Finding the share of Se replaced by S that gives GeSb2Te3Se (single layer) a chosen film height

The question here is at which share of Se replaced by S the film height of GeSb2Te3Se (single layer) reaches 10.834 Å, within 0.020 Å. We answer it with PET-OMat-S calculations in UPET. The list of possible settings is short: 0, 33.3, 66.7 and 100 %. Nothing outside that list can be run.

At 100 %, our first calculation comes out at 10.798 Å. Since the first run sat at one end of the range and its value was already too low, there is only one direction left to go. So we move to 33.3 %, which gives 10.904 Å. Putting a straight line through the last two results puts the target at roughly 77 %. The closest setting is 66.7 %, and there we get 10.875 Å. The target lies between the results for 66.7 % and 100 %, which are neighbouring settings, but neither result is within the tolerance. The closest is 100 %, with 10.798 Å. A straight line between the two results reaches 10.834 Å at about 84 %.